The strain along [100] under uniaxial stress at which TiNb4CN4 (C2/m) reaches a target volume per atom

Which strain along [100] under uniaxial stress gives TiNb4CN4 (C2/m) a volume per atom of 10.497 Å³, within 0.006 Å³? We address this with PBEsol calculations in VASP. Calculations are available only at 0, +1, +2 and +3 %.

We start at 0 %. This gives 10.386 Å³. The current result is too low. It is known that stretching a crystal usually gives it more volume. This points to +1 %, which yields 10.425 Å³.

A linear estimate places the target near +2.8 %. The closest available setting is +3 %. The run gives 10.500 Å³. This agrees with the target within the tolerance, and the search ends.